At which share of Co replaced by Mn does the orbital moment of the most magnetic element of FeCo (CsCl type) come to 0.0517 μB, within 0.0009 μB? We determine this with PBEsol in VASP. Only the settings 0, 33.3, 66.7 and 100 % are open to calculation.

The first run, at 0 %, gives 0.0544 μB. A first result above the target at the outermost setting leaves only one direction open. The search therefore turns to 33.3 % and finds 0.0501 μB. Since 0 % and 33.3 % are adjacent settings whose results lie on either side of 0.0517 μB, and neither lies within the tolerance, the search stops here. It reports 33.3 % as the closest, with 0.0501 μB, and estimates from a straight line that the target corresponds to about 21 %.